This search looks for the thickness of a film with (110) faces that gives AlN (zinc blende) a band gap of 2.90 eV, with a tolerance of 0.02 eV. All runs use BLYP in SIESTA 5.4.2. Before these calculations, all structures had been relaxed with r2SCAN. Runs are available only at 6.2, 9.3, 12.4 and 15.5 Å.

Starting at 15.5 Å gives a value of 2.96 eV. The starting setting lay at the limit of the range, and its value exceeded the target. All remaining candidates lay on one side of it. 9.3 Å was tried next and gave 2.81 eV. With the target between the values at 9.3 Å and 15.5 Å, the run at 12.4 Å comes next and gives 2.91 eV. The target of 2.90 eV is met within the tolerance, and the search is complete.